The question was at which biaxial strain in the (010) plane the maximum zone-centre phonon frequency without LO shift of W2MoSi6 (C222) reached 441.8 cm⁻¹, within 2.0 cm⁻¹. We answered it with PET-OMAD-S calculations in UPET. We could run the calculations at -3, -2, -1 and 0 % and at no other settings.

The first run was at 0 %. It gave 410.8 cm⁻¹.

The first run had used the setting at one end of the range. Its result was too low. Only settings on one side were left. The next was -2 %. It gave 442.0 cm⁻¹.

The target was 441.8 cm⁻¹, and this result fell within the tolerance. The search ended.